For Zr2HfWSi4 (Pm), the strain along [010] under uniaxial stress is sought at which the density equals 8.425 g/cm³ within a tolerance of 0.004 g/cm³. The calculations use PBEsol in VASP. At settings other than -3, -2, -1 and 0 %, no runs could be done.

The calculation at −3 % serves as a starting point and gives 8.505 g/cm³. The current result is too high, and stretching a crystal usually lowers its density. This fixes the side on which the next setting is chosen. At −2 % the calculation gives 8.479 g/cm³. By a linear estimate based on the last two runs, the target lies at about +0.1 %. The next run is therefore at 0 %, with the result 8.425 g/cm³. This result is close enough to the target of 8.425 g/cm³, so the search stops here, after three runs in total.